The question is which of 10 crystals that contain sulfur has a band gap of 1.7 eV, within 0.1 eV. I calculated the band gap one candidate at a time with r2SCAN+rVV10 in VASP.

For each candidate I already had the mean atomic mass, shown in this table.

```
candidate    structure  mean atomic mass (u)
SiS2         CdI2 type                  30.7
NbSnSe2S2        P-3m1                  72.3
ReMoTe3S          P3m1                 116.2
HfPtSe2S2        P-3m1                  99.3
WMo3S8            Imm2                  60.7
SrSnS3          P6_3mc                  60.5
TiSnS4           P-6m2                  49.1
Mg3Bi2S2Cl8       C2/m                  55.9
SO2               Aea2                  21.4
TaMo2S6           C2/m                  62.8
```

I chose the next candidate using a trend from earlier results: for crystals that contain sulfur, a higher mean atomic mass mostly means a smaller band gap.

I began with WMo3S8. Its band gap comes out at 1.0 eV. The value is too low, so TiSnS4 is tried next for its lower mean atomic mass of 49.1 u. It gives 0.2 eV. That result for TiSnS4 goes against the trend, so the mean atomic mass alone doesn't decide it. I continued from this point. To bring the value up, SO2 is chosen for its lower mean atomic mass (21.4 u). Result: 2.8 eV. Fitting a straight line to the last two results, the target should be at a mean atomic mass of roughly 33.1 u. The closest remaining candidate is SiS2 (30.7 u), which gives 1.7 eV. That matches 1.7 eV, so this is the crystal I was after, found in four runs.